**Finding a given minimum direct gap among crystals that contain silicon**

Task: find which of 12 crystals that contain silicon has a minimum direct gap of 6.45 eV, within 0.30 eV. Minimum direct gap calculated one candidate at a time with HSE06@PBE in GPAW 26.7.0. Input structures: relaxed with PBEsol. Listed below: candidates and mean atomic mass (known beforehand).

| candidate | structure | mean atomic mass (u) |
|---|---|---|
| SiO2 | I-42d | 20.03 |
| Hf3Si3N8 | R3 | 52.27 |
| Si3Ge2Sn | Imm2 | 58.04 |
| Zr2SiPbO8 | I-4m2 | 45.48 |
| SiGe | C2/c | 50.36 |
| Al2SiO5 | P-1 | 20.26 |
| HfIn2SiO7 | Cm | 49.84 |
| Li8SiO6 | P6_3cm | 11.97 |
| Si5GeN8 | Pm | 23.22 |
| SiGePb2O8 | P3 | 53.59 |
| Si3N4 | I-43d | 20.04 |
| Ba2SiO4 | Pnma | 52.39 |

For crystals that contain silicon, earlier results give a trend: where the mean atomic mass is higher, the minimum direct gap is mostly smaller. The choice of candidates follows this. Start with HfIn2SiO7: 4.40 eV. To bring the result up, Zr2SiPbO8 is calculated next, with a lower mean atomic mass of 45.48 u. It gives 3.93 eV. Away from the target with Zr2SiPbO8, contrary to what mean atomic mass suggested. Continuing the search. To bring the result up, Si5GeN8 is calculated next, with a lower mean atomic mass of 23.22 u. It gives 5.79 eV. Linear estimate puts the mean atomic mass at about 15.32 u, so Li8SiO6 (11.97 u) is next. It gives 6.36 eV. That meets the target of 6.45 eV, so this crystal is the one looked for. Stopped after four runs.